Here the question is which of 8 crystals that contain lead reaches an effective electron mass of 0.43 mₑ within 0.02 mₑ, answered by calculating one candidate at a time with PBEsol in VASP.

For reference, the table below lists the minimum direct gap of all candidates, taken from earlier calculations.

| candidate | structure | minimum direct gap (eV) |
|---|---|---|
| CdPbSe2 | P6_3mc | 1.17 |
| Ti3WPb3O12 | R3 | 3.44 |
| Pb4Te2SeS | Cm | 0.92 |
| SnPbB2O6 | R-3 | 3.83 |
| Pb3TeSeS | P3m1 | 0.36 |
| CaPb3Se2S2 | R-3m | 0.62 |
| KBaNbPbO6 | F-43m | 1.46 |
| La2ZrPbO6 | P2_1/c | 1.06 |

The choice of candidates was guided by earlier results for crystals that contain lead, in which those with a larger minimum direct gap mostly show a larger effective electron mass.

First in line is Ti3WPb3O12, yielding 3.40 mₑ. Too high. A crystal with a smaller minimum direct gap is chosen, CaPb3Se2S2 (0.62 eV), and gives 0.17 mₑ. A linear estimate from the last two results places the target near a minimum direct gap of 0.85 eV, so Pb4Te2SeS, at 0.92 eV the closest among those left, is calculated next. It yields 0.40 mₑ. The linear estimate based on the last two results is a minimum direct gap of about 0.96 eV. Of the candidates not yet calculated, La2ZrPbO6 (1.06 eV) lies nearest and yields 0.71 mₑ. No crystal meeting the criterion was found. Taken together, the computed results and the search rule place the required minimum direct gap between 0.92 eV and 1.06 eV, and none of the candidates not yet computed lies in this window. The nearest value obtained was 0.40 mₑ, for Pb4Te2SeS.